# Mg3BN3 (P4/mmm): solving for the biaxial strain in the (100) plane at a given mean nearest-neighbour distance

The task is to find the biaxial strain in the (100) plane that puts the mean nearest-neighbour distance of Mg3BN3 (P4/mmm) at 1.7400 Å, with a tolerance of 0.0010 Å. We calculate with HSE06, using VASP. The available settings are -0.75, 0, +0.75 and +1.5 %. There are no runs at any other setting.

Starting point: +1.5 %, which gives 1.7629 Å. Current value: too high. The physics says that stretching a crystal usually moves its atoms apart, so the next setting is 0 %, and it yields 1.7474 Å. A straight line through the last two runs reaches the target at about -0.72 %. The nearest available setting is -0.75 %, which gives 1.7400 Å. Inside the tolerance. The search finishes after three runs.